This part of the data set asks which of 12 crystals that contain aluminium has a Young's modulus of 50.09 GPa, within 10.00 GPa. The Young's modulus is calculated for one candidate at a time with MACE-MPA-0 in MACE.

Listed below is the mean nearest-neighbour distance for each candidate, known from calculations carried out earlier.

```
candidate	structure	mean nearest-neighbour distance (Å)
Y2ScAlO6	Cm	1.98
AlAg2BS4	I-4	2.15
SrTiAl2O6	P-3m1	1.91
TiAl2W3C2	P-3m1	2.27
ScAl3Ga2N6	Cm	1.92
Al2Ga4SbPN4	Cm	2.00
AlB2AsP2	P3m1	2.03
BaCaAl2Ga6	C222	2.77
TaNb2AlCo8	Cm	2.48
AlInB4N6	Cm	1.64
LiAlO2	P4/mmm	1.87
Al3InSe4	Pm-3m	2.80
```

Within crystals that contain aluminium, previous results show an opposite trend between the two properties: as the mean nearest-neighbour distance increases, the Young's modulus mostly decreases. The next candidate is chosen with this in mind.

TiAl2W3C2 is calculated first, with a result of 280.38 GPa. Too high, so the next choice is Al3InSe4, whose mean nearest-neighbour distance is larger (2.80 Å). The result is 58.87 GPa. It matches the target of 50.09 GPa, so the search ends here.